The band gap across crystals that contain hafnium: a search for a set value

Which of 13 crystals that contain hafnium has a band gap of 2.079 eV, within 0.200 eV, is determined by calculating the band gap of one candidate at a time with revTPSS in VASP 6.6.1. The crystal structures had been relaxed beforehand with PBEsol.

The following table lists the mean atomic mass, already known, for each candidate.

```
candidate     structure  mean atomic mass (u)
Hf2Ta3C5           R-3m                    96
ZrHfO4               Pc                    56
Hf3Si4Ge7            Cm                    83
HfTi3C2N2          Pmm2                    47
ZrHfCr2W2          Imm2                   124
ZrHfPb2O6          P4mm                    78
HfZnCu2S4           I-4                    62
HfGe2SnO8          P2/m                    48
ZrHfO4             Pban                    56
HfSiSn2O8          Cmm2                    48
ZrHfW2Mo2          Imm2                   138
HfCoSi     half-Heusler                    89
ZrHfTi2O8          P422                    41
```

Earlier results for crystals that contain hafnium show that those with a higher mean atomic mass mostly have a smaller band gap. This guides the choice of candidates.

1. ZrHfO4 (Pban) is calculated first. Its band gap is 4.356 eV.
2. The result is too high. The next candidate therefore has a higher mean atomic mass: Hf2Ta3C5, at 96 u, which gives 0.000 eV.
3. A straight line through the last two results places the target at a mean atomic mass of about 77 u. Of the remaining candidates, ZrHfPb2O6 comes closest, at 78 u, and gives 2.175 eV.

The value is within the tolerance of the target, so this is the crystal that was looked for, and three runs were needed.